### Screening of crystals of two elements for a specified density of states near the Fermi level

Which of the 10 crystals of two elements has a density of states near the Fermi level of 0.129 states/eV per atom, within 0.020 states/eV per atom? To answer this, candidates were calculated one after another with WC+SOC in Elk 10.4.9. Structural relaxation had been performed separately, using r2SCAN, before the properties were calculated. The mean atomic mass of every candidate is known in advance and is given in the following table.

```
candidate     structure  mean atomic mass (u)
AuPt          CsCl type                196.03
GeSn               P3m1                 95.67
HfIr             P4/mmm                185.36
ScP           rock salt                 37.97
InSn               P3m1                116.76
AlSn               P3m1                 72.85
TiP           rock salt                 39.42
CrIr             P4/mmm                122.11
AuPd          CsCl type                151.69
Cd2Pb      antifluorite                144.01
```

For crystals of two elements, previous calculations indicate that those with a higher mean atomic mass mostly also have a higher density of states near the Fermi level, and the next candidate was chosen on this basis.

1. The search started with AuPd, yielding 0.774 states/eV per atom.
2. Since the value was too high, ScP was calculated next, its mean atomic mass of 37.97 u being lower. The result was 0.132 states/eV per atom.

This crystal thus satisfies the target of 0.129 states/eV per atom and concludes the search.